## In-plane stress of Na2LiSbO4 (P-6m2) as a function of biaxial strain in the (0001) plane

This search finds the biaxial strain in the (0001) plane that brings the in-plane stress of Na2LiSbO4 (P-6m2) to 1.9 GPa, with a tolerance of 0.2 GPa. All runs were done with r2SCAN+D3(BJ) in VASP. Only the settings -1, -0.5, +0.5 and +1 % can be used here, so any value in between has to be judged from these runs.

Starting at +0.5 %, we obtain 1.0 GPa.

At this point the result is too low. It is known that more stretching needs more tensile stress. Following that, the next run uses +1 %, and the value there is 2.0 GPa.

This falls inside the tolerance, so no further runs are needed. In total the search took two runs.